### In search of the right volume per atom: the band gap of C (diamond)

At which volume per atom does the band gap of C (diamond) reach 4.06 eV, within 0.01 eV? Calculations with RPBE in VASP 6.6.1 are used to answer this question. Within this study, a crystal can be computed at 5.672, 5.777, 5.785 and 5.899 Å³ only.

Starting at 5.785 Å³ gives a value of 4.10 eV. This is too high, and a single run does not show which way to go, so a second run is made at 5.777 Å³. It gives 4.11 eV. The step took the value further from the target, so 5.899 Å³, on the opposite side, is tried next. It returns 4.06 eV. With this result inside the tolerance, the search is complete after three runs.